# Which biaxial strain in the (001) plane brings Cu3Ag (Cu3Au type) to the wanted density

The question was at which biaxial strain in the (001) plane the density of Cu3Ag (Cu3Au type) reaches 9.217 g/cm³, within 0.010 g/cm³. I answered it with PET-OMat-S calculations in UPET 0.3.1. Runs are possible at -2, -1, 0, +1 and +2 % and at no setting in between.

The run at 0 % came first, with 9.308 g/cm³. With the current value too high, and given that stretching a crystal usually lowers its density, the sensible next step was +1 %. It produced 9.262 g/cm³.

A linear estimate from the last two runs gives about +2.0 %. Running at +2 %, the nearest setting available, gave 9.224 g/cm³. Since that falls inside the tolerance, no further runs were needed. In total it took three runs.